Which strain along [0001] under uniaxial stress gives CdSiSe2 (P-6m2) a volume per atom of 26.18 Å³? The tolerance is 0.01 Å³. Runs with rev-vdW-DF2 in VASP settle this. Runs are available only at the following settings: -3, -2, -1 and 0 %.

The search starts at 0 %. The value there is 26.26 Å³. The result up to now is too high. The relevant fact is that stretching a crystal usually gives it more volume. This points toward -1 %. At -1 % the value is 26.18 Å³. This is close enough to the target. No further runs are needed.